# Tuning the density of states near the Fermi level of TiVO4 (I-4m2) by pressure

The aim here is to find the pressure at which the density of states near the Fermi level of TiVO4 (I-4m2) reaches 0.414 states/eV per atom, within 0.005 states/eV per atom. The calculations use PBEsol in Quantum ESPRESSO 7.5. The settings available for the runs were 0, 4, 8, 12 and 16 GPa, and no others.

Our first run is at 0 GPa, and it comes out at 0.515 states/eV per atom. With the first run at an extreme setting and its value too high, every remaining setting lies on one side of it. Of these, we take 4 GPa next, and it gives 0.489 states/eV per atom.

A linear estimate from the last two runs puts the target near 15.5 GPa, so we run at 16 GPa, the closest setting available, and get 0.413 states/eV per atom. With this result inside the tolerance, we can stop the search.